This entry records a search for the share of Ge replaced by Sn at which Si2Ge (C2/m) has a density of 3.722 g/cm³, to within 0.030 g/cm³. All runs use PBEsol in the unnamed code. Calculations could be carried out only at the following settings: 0, 25, 50, 75 and 100 %.

Starting at 25 %, the calculation yielded 3.585 g/cm³. The value falls short of the target, and one run alone does not indicate the direction. A second run at 0 % gave 3.420 g/cm³. A linear estimate from the last two results places the target near 46 %. The run at 50 %, the closest setting available, gave 3.736 g/cm³. The target is thus met within the tolerance, and the search concludes.